We search 12 crystals of space group P3m1 for a band gap of 2.361 eV, allowing 0.100 eV. The candidates are calculated one after another with HSE03, using the unnamed plane-wave code. Before these calculations, the structures had been relaxed with PBEsol.

The following table gives the known mean atomic mass for each candidate.

```
candidate   mean atomic mass (u)
In6Sb3As2P                   103
Al2GaSb3                      81
AlSb2As3                      83
MgZnCdO3                      42
Sc4AlGaAs6                    61
Ge7Sn                         78
Mg4TeSe2S                     52
ScAl2InN4                     34
AlGaSb4As6                    86
Mg3Zn2GeO6                    31
Cu2ICl                        72
Mg2Zn3CdO6                    38
```

The choice is guided by earlier results for crystals of space group P3m1, in which a higher mean atomic mass mostly comes with a smaller band gap. Our first choice is Al2GaSb3, and its band gap is 1.100 eV. Since the value is too low, we choose Mg4TeSe2S, whose mean atomic mass is lower, at 52 u. Its result is 2.327 eV. The search is therefore complete after two runs, and this crystal is the answer.